**Films that contain germanium: identification of a crystal with a specified ionisation energy**

Calculations with HSE06@PBE in GPAW 26.7.0 were performed for one candidate at a time, to identify which of 11 films that contain germanium has an ionisation energy of 5.014 eV within 0.100 eV. Prior to these calculations, the crystal structures were relaxed with PBE. Values of the band gap from earlier calculations are collected below for all candidates.

| candidate | crystal structure | film | band gap (eV) |
|---|---|---|---|
| Ge2SnTe2Se(11-20) | P3m1 | 8.5 Å | 1.1 |
| Ge2SnTeSe2(11-20) | P3m1 | 4.2 Å | 1.5 |
| Si3Ge(11-20) | R3m | 3.9 Å, H-capped | 2.8 |
| SiGe3(11-20) | R3m | 6.0 Å, H-capped | 2.0 |
| SiGeO4(001) | P2_1/c | 7.1 Å | 4.9 |
| SrCdGeTe4(100) | – | 13 Å, Te at the surface | 1.1 |
| MgGeN2(11-20) | P3m1 | 4.9 Å | 1.9 |
| Ag2GeS3(010) | Cmc2_1 | 7.0 Å | 2.4 |
| Ga2SiGeO7(010) | Cm | 8.1 Å | 3.5 |
| Ge2TeS(010) | Cm | 8.1 Å | 1.5 |
| GeO2(110) | rutile | 15.9 Å | 2.9 |

Earlier results for films that contain germanium show that those with a larger band gap mostly have a higher ionisation energy. This trend guided the choice of candidates. The calculation for Si3Ge(11-20), taken first, yields 5.495 eV. To lower the result, a candidate with a smaller band gap was selected: Ag2GeS3(010), with 2.4 eV. It gives 6.584 eV. The result for Ag2GeS3(010) moved away from the target, contrary to the rule of thumb, so the band gap alone does not determine the outcome. The search was continued. To lower the result, a candidate with a smaller band gap was selected: Ge2SnTe2Se(11-20), with 1.1 eV. It gives 5.005 eV. This crystal is the one sought, and the search ends after three runs.